Which of these 13 crystals of the NiAs type has a longitudinal speed of sound of 6.7 km/s, within 0.2 km/s? We calculate the longitudinal speed of sound one candidate at a time, using PBE in VASP 6.6.1. Earlier calculations give the mean nearest-neighbour distance of each candidate:

| candidate | mean nearest-neighbour distance (Å) |
|---|---|
| NaBr | 3.0455 |
| PtBi | 2.8486 |
| TiAs | 2.6110 |
| ZrN | 2.2994 |
| SiGe | 2.6406 |
| GeSn | 2.9308 |
| PbS | 3.0144 |
| NbP | 2.5448 |
| WN | 2.1962 |
| TcN | 2.1526 |
| PtPb | 2.8284 |
| TaN | 2.2192 |
| YN | 2.4747 |

Earlier results on crystals of the NiAs type are used here. In that group, the longitudinal speed of sound is mostly lower where the mean nearest-neighbour distance is larger.

1. SiGe is calculated first and gives 4.8 km/s.
2. Too low, so we look for a smaller mean nearest-neighbour distance. ZrN has 2.2994 Å. It gives 7.8 km/s.
3. A linear estimate puts the target at about 2.4245 Å in mean nearest-neighbour distance. The nearest candidate left is YN, with 2.4747 Å. Result: 6.8 km/s.

This is the crystal that was looked for. The search ends after three runs.